The task was to find a crystal with a lattice parameter c of 4.118 Å, within 0.030 Å, among 9 crystals of the AlB2 type. Calculations used r2SCAN in the unnamed code, one crystal after another. We already had the mean atomic mass of all candidates. Here it is.

```
candidate  mean atomic mass (u)
ErSi2                     74.48
YGa2                      76.12
MgB2                      15.31
ScB2                      22.19
NbB2                      38.18
ZrB2                      37.61
YSi2                      48.36
HfB2                      66.70
TiB2                      23.16
```

The choice followed earlier results for crystals of the AlB2 type. In these, the lattice parameter c was mostly larger where the mean atomic mass was higher. The search began with ZrB2, which gave 3.551 Å. The value fell short, so we moved to a higher mean atomic mass. YGa2, at 76.12 u, gave 4.137 Å. This was the crystal we were looking for. The search stopped.